The task is to find which of 14 crystals that contain magnesium has a band gap of 1.652 eV, to within 0.090 eV. The band gap is calculated for one candidate at a time with r2SCAN in VASP 6.6.1. The formation energy of each candidate is known from earlier calculations and is listed below.

| candidate | formation energy (eV/atom) |
|---|---|
| MgIn2SnO6 (P-6m2) | -1.92 |
| MgSe (zinc blende) | -1.47 |
| Mg3Pb5SeS7 (R3m) | -0.97 |
| MgZnSe2 (R-3m) | -0.97 |
| Mg3Sb (Cu3Au type) | -0.18 |
| MgSn3C4N8 (R-3m) | -0.04 |
| MgGa2N2F2 (F-43m) | -1.33 |
| Mg2ZnCdHg2Te6 (Pmn2_1) | -0.59 |
| LiMgPdSn (F-43m) | -0.61 |
| Mg7CdO8 (P3m1) | -2.68 |
| Y2MgC2 (P-6m2) | 0.05 |
| MgCdSn8Se10 (P3m1) | -0.40 |
| MgCdGeSnO6 (R3) | -1.96 |
| Y2Mg3As4 (P-43m) | -0.94 |

For crystals that contain magnesium, previous results indicate that the band gap is mostly smaller where the formation energy is higher. The choice of the next candidate follows this trend.

Starting with MgSe, the band gap comes out at 3.338 eV.

Since the value is too high, the search moves to a higher formation energy and takes Mg3Sb (-0.18 eV/atom), which yields 0.000 eV.

The last two results, joined by a straight line, point to a formation energy of about -0.82 eV/atom. Y2Mg3As4, with -0.94 eV/atom, is the closest remaining candidate and gives 1.619 eV.

The result lies within tolerance of the target of 1.652 eV, so the search closes with this crystal.